# Finding the strain along [001] under uniaxial stress that gives Hg5TeSe4 (I-4m2) a target uniaxial stress

This section searches for the strain along [001] under uniaxial stress at which Hg5TeSe4 (I-4m2) has a uniaxial stress of -0.35 GPa, within 0.04 GPa. The runs use PBEsol in the unnamed code. The data set covers -2, -1, +1 and +2 % and no intermediate settings.

Starting at -1 % gives a value of -0.19 GPa.

The value so far is too high. Since more stretching needs more tensile stress, the next run uses -2 %, which gives -0.37 GPa.

That result is close enough to -0.35 GPa, and the search stops after two runs.

The value of -0.35 GPa itself would fall at about -1.89 %, by interpolation between the runs.